The task is to find, among 10 crystals that contain cadmium, one whose mean nearest-neighbour distance is 2.710 Å within 0.030 Å. Calculations use PBE in VASP 6.6.1, one crystal at a time. The mean atomic mass of each candidate is already known:

\begin{tabular}{lrr}
\hline
candidate & structure & mean atomic mass (u) \\
\hline
MgZn2CdTe4 & Pm & 97.2 \\
Cd4TeSe3 & Pmm2 & 101.8 \\
Mn2CdNi & P4/mmm & 70.2 \\
BeCd2Hg2Te5 & R3m & 127.3 \\
MnZnCd2Te4 & Cm & 106.9 \\
HgCdTe2 & R3m & 142.1 \\
Mg3Cd3Sn2O8 & Pmm2 & 48.5 \\
CdPd2 & P6\_3/mmc & 108.4 \\
MgCd2Ag3 & P-3m1 & 95.5 \\
CaZn2Cd3O6 & P3m1 & 50.3 \\
\hline
\end{tabular}

Earlier results for crystals that contain cadmium show that those with a higher mean atomic mass mostly have a larger mean nearest-neighbour distance. This guides the choice here.

For BeCd2Hg2Te5, the first candidate, the result is 2.745 Å. That is too high, so a crystal with a lower mean atomic mass is next: CdPd2, at 108.4 u. It gives 2.788 Å. Against the rule of thumb, CdPd2 moved the result away from the target, so mean atomic mass alone does not decide. The search continues. To bring the value down, we move to Cd4TeSe3, which has a lower mean atomic mass (101.8 u). Its result is 2.709 Å. The match to 2.710 Å identifies this crystal as the one sought. Three runs were made in all.